## Identification among crystals of space group R-3m that contain platinum of a crystal with a given elastic constant C12

From a set of 9 crystals of space group R-3m that contain platinum, a crystal with an elastic constant C12 of 53.8 GPa (tolerance 5.0 GPa) is sought. The calculations are carried out with MACE-MPA-0 in MACE, for one candidate at a time. For each candidate, the formation energy is available from earlier work and appears in the table below.

| candidate | formation energy (eV/atom) |
|---|---|
| Cu4Pt | −0.05 |
| Li4AlAgPt2 | −0.46 |
| Fe2Ni2Pt | −0.01 |
| Fe5Pd3Pt2 | −0.01 |
| Ni3PtSi8 | −0.35 |
| Co2PtRh | 0.02 |
| CoPdPt2Si8 | −0.36 |
| NaPt2S3 | −0.62 |
| FeNi2Pt2 | −0.05 |

Among crystals of space group R-3m that contain platinum, earlier results indicate that a higher formation energy mostly goes with a higher elastic constant C12. The choice of candidates follows this trend.

The first candidate is Ni3PtSi8, whose elastic constant C12 comes out as 122.2 GPa.

That is too high, so the next candidate has a lower formation energy: NaPt2S3, at −0.62 eV/atom. It gives 37.6 GPa.

With the value too low, Li4AlAgPt2 is chosen next for its higher formation energy of −0.46 eV/atom. The calculation returns 64.1 GPa.

The search ends here without a match. Judging by the results obtained so far and by the rule that guided the search, the crystal sought should have a formation energy between −0.62 eV/atom and −0.46 eV/atom, yet none of the candidates not yet computed falls within that interval. The closest value found was that of Li4AlAgPt2, at 64.1 GPa.